To find which of 12 films that contain aluminium had an ionisation energy of 4.6 eV (tolerance 0.1 eV), I calculated the ionisation energy candidate by candidate using GPAW with PBEsol.

I started from the band gap values that earlier calculations had produced for the candidates:

```
candidate         crystal structure                     film  band gap (eV)
Al3InBi3As(010)                  Cm                    8.9 Å           0.61
AlSb(110)                         –  13 Å, Sb at the surface           0.59
NaLiAl2Se4(110)              C222_1                   13.2 Å           2.40
AlH3(11-20)                    R-3c                   11.0 Å           1.95
Al2CS(11-20)                    R3m                    6.9 Å           1.08
Al2SbP(11-20)                   R3m                    8.2 Å           0.84
Al4BSb5(100)                   Imm2                    8.4 Å           0.46
AlAgS2(110)                   I-42d                    9.9 Å           2.00
SrAl2Si2(11-20)                   –   8 Å, Sr at the surface           0.39
AlGa5P6(010)                     Cm                   11.5 Å           1.05
Al3In2As5(100)                 Imm2                    4.1 Å           1.74
Al2GaIn2As5(010)                 Cm                    8.3 Å           1.08
```

Among films that contain aluminium, earlier results showed band gap and ionisation energy mostly rising together: a larger band gap usually meant a higher ionisation energy. This guided the choice.

1. The search began with Al2CS(11-20), for which I got 4.9 eV.
2. That was too high, so I took a crystal with a smaller band gap next: Al2SbP(11-20), with a band gap of 0.84 eV. It gave 5.2 eV.
3. The step to Al2SbP(11-20) led away from the target, against expectation, so the band gap did not tell the whole story. The search continued. Since the value was too high, I went for SrAl2Si2(11-20), with a smaller band gap of 0.39 eV. It came out at 3.7 eV.
4. A straight line through the last two results put the target at a band gap of about 0.66 eV. Of the crystals left, Al3InBi3As(010) came nearest (0.61 eV), and it gave 4.6 eV.

With this crystal inside the tolerance, the search was complete after four runs.